**The volume per atom of FeRuBi2O6 (R3) as a function of strain along [0001] under uniaxial stress**

Calculations with PBEsol in VASP 6.6.1 serve to find the strain along [0001] under uniaxial stress that brings the volume per atom of FeRuBi2O6 (R3) to 12.34 Å³, to within 0.01 Å³. Calculations are available only at 0, +1.2, +2.4 and +3.6 %, so the answer must be chosen from these settings.

The search begins at 0 % with a value of 12.11 Å³. It is known that stretching a crystal usually gives it more volume. The present value is too low, so the search moves to +1.2 % and obtains 12.19 Å³.

From a linear estimate based on the last two runs, the target should lie near +3.5 %. The run at +3.6 %, the nearest available setting, gives 12.34 Å³. This agrees with the target of 12.34 Å³ within the tolerance, so the search ends after three runs.